Our question concerns NbGaSe4 (P2/m): which biaxial strain in the (100) plane yields a mean nearest-neighbour distance of 2.5609 Å within 0.0006 Å? We proceed by running PBE+D3(BJ) calculations in VASP 6.6.1. Calculations are available only at -0.8, 0, +0.8 and +1.6 %, so the answer has to be one of these settings.

A first calculation at -0.8 % yields 2.5533 Å. The value so far is too low. Since stretching a crystal usually moves its atoms apart, the next setting to try is 0 %, which gives 2.5570 Å.

A straight line through the last two runs reaches the target at about +0.84 %. The nearest available setting is +0.8 %, which gives 2.5607 Å. That is close enough to 2.5609 Å, and the search stops after three runs.